This search varies the biaxial strain in the (10-10) plane for Pd2Ge (P-62m). The target volume per atom is 15.20 Å³, within 0.02 Å³. Each run is a calculation with PBEsol in VASP 6.6.1. Runs are possible only at 0, +1.5, +3 and +4.5 %.

Start at 0 %. The run gives 14.74 Å³. The value so far is too low. Since stretching a crystal usually gives it more volume, the next setting is +3 %. It gives 15.06 Å³. From the last two runs, a straight line puts the target at about +4.3 %. At +4.5 %, the closest setting, the run gives 15.21 Å³. This is close enough. The search stops.